**Finding the biaxial strain in the (001) plane that gives RbAuSe (Cmcm) a wanted volume per atom**

The task is to find the biaxial strain in the (001) plane at which the volume per atom of RbAuSe (Cmcm) reaches 33.663 Å³, within 0.090 Å³. We answer it with PBEsol calculations in Quantum ESPRESSO 7.5. Calculations are available only at 0, +1.5, +3 and +4.5 %, so the answer has to be chosen from among these settings.

We begin at 0 % and obtain 31.788 Å³. We know that stretching a crystal usually gives it more volume. With the value so far too low, this tells us to continue with +3 %, and that run yields 32.965 Å³. Drawing a straight line through the last two results, we expect the target near +4.8 %. We therefore run at +4.5 %, the closest available setting, and obtain 33.644 Å³. This meets the target of 33.663 Å³ within the tolerance, which ends the search.